Which of 9 crystals of space group Pm-3n has an elastic constant C11 of 319 GPa, within 8 GPa? The elastic constant C11 is calculated with PBE in the unnamed code, one candidate at a time.

For each candidate, the volume per atom is already available from earlier work. The table lists them.

```
candidate  volume per atom (Å³)
Cr3Si                      11.5
Mo3Si                      14.8
Nb3Bi                      19.4
Nb3Sb                      18.6
Nb3Si                      16.7
MgNi3O4                     9.5
ZnNi3O4                     9.6
ZnPd3O4                    11.9
Hf3Ge                      20.2
```

The choice is guided by a trend seen earlier for crystals of space group Pm-3n. Those with a larger volume per atom mostly show a lower elastic constant C11.

For Nb3Bi, the first candidate, the result is 282 GPa. Since the value lies below the target, we take Nb3Si, whose volume per atom is smaller at 16.7 Å³. Its result is 318 GPa. The result is within the tolerance. This is the crystal we were searching for.